At which biaxial strain in the (001) plane does the minimum direct gap of AlGa7Sb8 (Pmm2) reach 0.265 eV, within 0.004 eV? Calculations with LDA in CP2K 2026.2 answer this. Runs are available only at -2.4, -1.6, -0.8 and 0 %.

The first run, at -2.4 %, gives 0.300 eV.

The starting setting lay at the limit of the range, and its value exceeded the target. All remaining candidates lay on one side of it. -1.6 % was tried next and gave 0.287 eV.

By a straight line through the two latest values, the target lies at about -0.25 %. At 0 %, the nearest setting, the result is 0.218 eV.

A linear estimate points to roughly -1.09 %, so the next run is at the nearest setting, -0.8 %. It gives 0.266 eV.

This meets the target of 0.265 eV within the tolerance, and the search stops after four runs.